# Finding the pressure that gives ScInCdO4 (R3m) a chosen lattice parameter a

For ScInCdO4 (R3m), we look for the pressure that gives a lattice parameter a of 3.470 Å, to within 0.004 Å. Each run is a PBE calculation in VASP. The choice is restricted to 0, 3, 6 and 12 GPa, since these are the only settings at which a run can be made.

The first run, at 0 GPa, gives 3.495 Å. So far the value is too high. Physics gives a clear hint here: pressure usually shortens the lattice parameters. Following that hint, we move to 3 GPa and obtain 3.471 Å. That is close enough to the target of 3.470 Å, so we stop.